Target: a Fermi velocity of 6.558 ×10⁵ m/s for MoP (WC type), to within 0.050 ×10⁵ m/s. Variable: biaxial strain in the (0001) plane. Calculations: PBEsol, VASP 6.6.1. Calculations are available only at -2, -1, 0, +1 and +2 %.

At 0 %, the calculation yields 6.274 ×10⁵ m/s. The result lies below the target. To find out which way the value moves, a run at -2 % is made, giving 6.759 ×10⁵ m/s. A straight line through the last two results puts the target near -1.2 %. At -1 %, the nearest setting available, the value is 6.536 ×10⁵ m/s. This meets the target within the tolerance. No further runs were made.

Complete list of runs, in order of execution:

| strain (%) | mean Fermi velocity (×10⁵ m/s) |
|---|---|
| 0 | 6.274 |
| -2 | 6.759 |
| -1 | 6.536 |